# A chosen band gap sought among crystals that contain phosphorus

Among 15 crystals that contain phosphorus, one with a band gap of 1.315 eV within 0.200 eV is sought. LDA calculations in GPAW, one candidate at a time. Crystal structures relaxed with r2SCAN before these calculations.

Already known mean atomic mass per candidate:

```
candidate    structure  mean atomic mass (u)
K3P           P6_3/mmc                    37
CdSnP2           I-42d                    73
Na6SbPTe8         Amm2                    82
Al2Ga4Sb3P3       P3m1                    66
Al4PN3              Pm                    23
Cs2ZrPCl         P-6m2                    85
In2AsP          P4/mmm                    84
Ga3AsP2O12          C2                    30
AlB3P2N2            Cm                    19
Al2GaAsP2         Imm2                    43
Al5As2P3            C2                    38
CdPbP2           P-4m2                    95
AlIn2P2N            Pm                    55
GaPO4           P3_121                    27
Ga3Sb2P           Imm2                    81
```

In earlier results for crystals that contain phosphorus, mean atomic masses and band gaps mostly move in opposite directions: a higher mean atomic mass usually means a smaller band gap. This guides the choice.

The first candidate, CdSnP2, gives 0.172 eV.

Since the result falls short, the next pick has a lower mean atomic mass: AlIn2P2N at 55 u, yielding 0.000 eV.

Contrary to the rule of thumb, AlIn2P2N moved the result away from the target. Something besides mean atomic mass matters here. The search goes on. Since the target is undershot, the next candidate is Ga3AsP2O12, whose mean atomic mass is lower at 30 u, and it returns 3.811 eV.

A straight line through the last two results gives a mean atomic mass of about 46 u. The nearest candidate left, Al2GaAsP2 with 43 u, gives 1.357 eV.

Close enough to 1.315 eV, so this is the crystal sought.